In this exercise, the minimum direct gap of 12 crystals that contain sulfur is calculated candidate by candidate with HSE06 in VASP, until one is found at 1.500 eV within 0.090 eV. The structures on which these results rest had been relaxed with PBE+D3(BJ) beforehand.

We have at our disposal the mean atomic mass of each candidate, listed in the table below.

| candidate | mean atomic mass (u) |
|---|---|
| SiS2 (P4_2/nmc) | 30.7 |
| Bi2Sb2Te3S3 (R3m) | 114.0 |
| WMoS4 (P-3m1) | 68.0 |
| ZrSnSeS3 (P3m1) | 64.2 |
| Al4Se3S (P3m1) | 47.1 |
| HfS2 (Pa-3) | 80.9 |
| Sb2TeSeS (R3m) | 96.4 |
| GaS (P6_3mc) | 50.9 |
| WSeS (P6_3mc) | 98.3 |
| ZrS3 (P2_1/m) | 46.9 |
| GeSn3S8 (P2/m) | 57.1 |
| SbSI (Pnma) | 93.6 |

Since earlier results for crystals that contain sulfur show that a higher mean atomic mass mostly accompanies a smaller minimum direct gap, we let the mean atomic mass guide the choice.

We begin with ZrS3, for which the calculation gives 2.047 eV.

Too high a value calls for a higher mean atomic mass. The next candidate is ZrSnSeS3, at 64.2 u, and it yields 2.058 eV.

For ZrSnSeS3, the value moved away from the target rather than toward it. The mean atomic mass is therefore not the only factor, and the search goes on. As the result is too high, we proceed to HfS2, whose mean atomic mass of 80.9 u is higher. The calculation gives 1.452 eV.

The value is within the tolerance of the target, and this crystal is the one sought.